## Searching crystals that contain tellurium for a wanted density

We search 15 crystals that contain tellurium for a density of 5.0 g/cm³, within 0.3 g/cm³, and calculate the density for one candidate at a time with PBE in VASP.

For every candidate, the mean atomic mass is already known. The table shows these values.

| candidate | structure | mean atomic mass (u) |
|---|---|---|
| ZrNbTe3 | R32 | 113.4 |
| Bi2Te5 | P6/mmm | 150.9 |
| Mg3Te | P6/mmm | 50.1 |
| Sr2TeO | P4/mmm | 79.7 |
| BeCd2Te3 | P-3m1 | 102.8 |
| AsTe2 | P4mm | 110.0 |
| RbNbTe2 | P-6m2 | 108.4 |
| SnTe3 | I4mm | 125.4 |
| AsTe2 | P6/mmm | 110.0 |
| Sn3Te2O | P4/nmm | 104.6 |
| Mg7Te | F-43m | 37.2 |
| PtTe | zinc blende | 161.3 |
| RbNa3Te2 | P6/mmm | 68.3 |
| ScSbTe4 | F-43m | 112.9 |
| Ta4TeI | F-43m | 163.0 |

Among crystals that contain tellurium, a higher mean atomic mass mostly goes with a higher density, according to earlier results. This guides which candidate I pick next.

We start with Ta4TeI, whose density comes out at 12.6 g/cm³.

To bring the result down, we look for a crystal with a lower mean atomic mass. RbNa3Te2, at 68.3 u, gives 3.0 g/cm³.

A linear estimate from the last two results points to a mean atomic mass of about 88.0 u. Sr2TeO comes closest among those left, with 79.7 u, and gives 4.5 g/cm³.

This is below the target, so we pick a crystal with a higher mean atomic mass next: BeCd2Te3, with a mean atomic mass of 102.8 u. It gives 6.7 g/cm³.

For the target of 5.0 g/cm³, the rule and the results so far narrow the mean atomic mass to the range between 79.7 u and 102.8 u. None of the remaining candidates lies in that range, so the search finds no crystal. Sr2TeO's value of 4.5 g/cm³ is the closest I obtain.